We look among 10 crystals of space group F-43m that contain chlorine for one with a minimum direct gap of 4.242 eV, within 0.100 eV. Each candidate is calculated separately with PBE in VASP.

Before starting, it helps to collect what earlier calculations tell us about the volume per atom of each candidate:

| candidate | volume per atom (Å³) |
|---|---|
| CsClO4 | 22.01 |
| CsKScAgCl6 | 28.98 |
| CsRbSnCl6 | 32.96 |
| CsRbTiCl6 | 31.32 |
| CsKAgSbCl6 | 31.18 |
| RbClO4 | 19.80 |
| TlClO4 | 19.65 |
| KClO4 | 18.52 |
| CsRbZrCl6 | 33.11 |
| CsRbPtCl6 | 31.27 |

Among crystals of space group F-43m that contain chlorine, a larger volume per atom has so far mostly gone with a smaller minimum direct gap. This guides the choice of the next candidate.

The first candidate is CsRbSnCl6, and its minimum direct gap comes out as 2.607 eV. With the value too low, the next choice is CsClO4, which has a smaller volume per atom of 22.01 Å³ and gives 5.280 eV. The value exceeds the target. Next is CsKScAgCl6, with a larger volume per atom, namely 28.98 Å³. The calculation gives 3.270 eV. The search ends here without a match. From the results so far and the rule we used to guide the search, the crystal we want should have a volume per atom between 22.01 Å³ and 28.98 Å³, but none of the untried candidates falls in that range. The closest result was that of CsKScAgCl6, at 3.270 eV.